# Screening of crystals that contain carbon for a target band gap

Among 13 crystals that contain carbon, a crystal with a band gap of 0.66 eV (tolerance 0.08 eV) was sought. Each candidate was calculated in turn with LDA in CP2K. The table below records the mean nearest-neighbour distance of each candidate, as obtained in earlier calculations.

| candidate | structure | mean nearest-neighbour distance (Å) |
|---|---|---|
| GeSiC2 | P-4m2 | 1.90 |
| Ti2GeC | P6_3/mmc | 2.24 |
| La3AlC | Pm-3m | 2.77 |
| Si3C5 | Cm | 1.57 |
| Al2CO | P-6m2 | 1.97 |
| Si13C | R3 | 2.17 |
| KCdCClO3 | P-6m2 | 1.87 |
| Si5Ge2PbC4 | R3 | 2.00 |
| Si2C | P-3m1 | 1.97 |
| SiGeCO6 | P2 | 1.48 |
| Zr2PC | R-3m | 2.41 |
| Si3Sn2C3 | Pm | 1.91 |
| Si2GeC2 | R3m | 1.93 |

Previous results for crystals that contain carbon had shown that a larger mean nearest-neighbour distance was mostly accompanied by a smaller band gap, and the next pick was based on this.

The search started with GeSiC2, which gave 1.54 eV.

To bring the value down, a larger mean nearest-neighbour distance was needed. Si13C, at 2.17 Å, was calculated and returned 0.65 eV.

This crystal matched the requirement, and the search ended after two runs.